Which share of S replaced by Se gives MgHgS2 (R3m) the lattice parameter c we want?

The task is to find the share of S replaced by Se at which MgHgS2 (R3m) has a lattice parameter c of 20.2987 Å, within 0.0500 Å. I use PET-OMat-S in UPET for the calculations. Runs are available at 0, 16.7, 83.3 and 100 % and at no other setting.

The first calculation is at 0 %. It gives 20.1375 Å.

Too low on the first run, at a setting that cannot be pushed further: so the remaining candidates all lie on one side. The next run uses 16.7 % and gives 20.2675 Å.

Close enough: the search finishes here, after two runs in total.